The pressure at which CuSiO3 (Pmn2_1) reaches a target density

To find the pressure giving CuSiO3 (Pmn2_1) a density of 4.056 g/cm³ (tolerance 0.010 g/cm³), a series of LDA calculations was carried out in the unnamed plane-wave code. Results can only be obtained for 0, 0.5, 1, 1.5 and 2 GPa.

A first run at 0 GPa yields 4.021 g/cm³. At this stage the result is too low. It is known that pressure raises the density, so the search moved to 1 GPa, which gave 4.147 g/cm³. The last two runs, joined by a straight line, reach the target at approximately 0.28 GPa. The next run is therefore at 0.5 GPa, which gives 4.090 g/cm³. No setting meets the tolerance. The target of 4.056 g/cm³ lies between the results for the neighbouring settings 0 GPa and 0.5 GPa, but neither is close enough. The nearer is 0.5 GPa, with 4.090 g/cm³, and a straight line between the two results reaches the target at about 0.25 GPa.